Task: find the pressure at which TlGeN2 (P6_3/mmc) has a lattice parameter c of 11.6638 Å (tolerance 0.0040 Å). Method: PET-MAD-S 1.6, in UPET. Runs can be made only at 0, 1.5, 3 and 6 GPa.

Run 1 (0 GPa): 11.7061 Å. Result so far: too high. Known relation: pressure usually shortens the lattice parameters. Next setting accordingly: 1.5 GPa. Value: 11.6818 Å. The last two runs, joined by a straight line, put the target near 2.6 GPa. Run at 3 GPa, the closest available: 11.6631 Å. This is close enough to the target, and the search ends here after three runs.